At what pressure does the entropy at 298 K of ZrO2 (P2_1/c) reach 16.54 J/(K·mol of atoms), within 0.07 J/(K·mol of atoms)? Calculations with PET-OMAD-S in UPET are used to answer this. The available settings are limited to 0, 3, 6 and 12 GPa.

The first run, at 0 GPa, gives 17.10 J/(K·mol of atoms). With the extreme setting already giving too high a value, only settings in one direction are left to test. Next is 6 GPa, with a result of 16.19 J/(K·mol of atoms). A straight line through the last two runs reaches the target at about 3.7 GPa. The nearest available setting is 3 GPa, which gives 16.56 J/(K·mol of atoms). This run is within the tolerance, and the search concludes after three runs.